The density of GeSiC2 (P3m1) is to be brought to 4.855 g/cm³, within 0.008 g/cm³, by adjusting the pressure. Each setting is calculated with HSE06 using VASP 6.6.1. Calculations are available only at the following settings: 0, 2, 4 and 8 GPa.

A first calculation at 0 GPa gives 4.690 g/cm³.

As the result to date is too low, and because pressure raises the density, the search moves to 2 GPa. This gives 4.734 g/cm³.

A straight line through the last two runs reaches the target at about 7.5 GPa. The nearest available setting is 8 GPa, which gives 4.855 g/cm³.

That is close enough to 4.855 g/cm³, and no further runs are made. In total three runs were needed.